## Si (R-3): finding the thickness of a hydrogen-capped film with (10-11) faces that gives the wanted ionisation energy

I wanted the thickness of a hydrogen-capped film with (10-11) faces at which Si (R-3) has an ionisation energy of 4.37 eV, to within 0.03 eV. To find it, I ran PBE in GPAW. The only settings available for runs are 5.8, 10.5, 15.1 and 19.8 Å.

Starting at 5.8 Å, I get 4.74 eV. The next run uses 10.5 Å and gives 4.38 eV. I chose it because the first run, made at the extreme setting, gave a result that was too high, so only settings on one side were left. That is close enough to 4.37 eV, so I ended the search here.